### Notes on strain along [001] under uniaxial stress and the target volume per atom of V3Mn (Cmmm)

The volume per atom of V3Mn (Cmmm) should come to 12.63 Å³ (tolerance 0.01 Å³). The strain along [001] under uniaxial stress is varied, and each setting is calculated with PBE in Quantum ESPRESSO. We can set up runs at -1.2, 0, +1.2 and +2.4 % and at no other setting.

Starting at -1.2 %, the calculation gives 12.59 Å³. Current value too low. As stretching a crystal usually gives it more volume, 0 % is the setting to try now. It gives 12.63 Å³. Target reached, and the search ends after two runs.